### Search over thickness of a film with (100) faces for a specified work function of Al6CuRu2 (C2/m)

Target for this series: a work function of 3.62 eV for Al6CuRu2 (C2/m), within 0.02 eV, by adjusting the thickness of a film with (100) faces. Calculations are done with r2SCAN in VASP 6.6.1. No settings other than 4.2, 8.4, 12.5 and 16.7 Å could be computed in this series.

The series began at 12.5 Å, with a result of 3.98 eV.

The value exceeds the target, and one run alone does not indicate the direction. A second run at 4.2 Å gave 3.62 eV.

The result agrees with the target of 3.62 eV within the tolerance, so no further runs are needed. The search took two runs.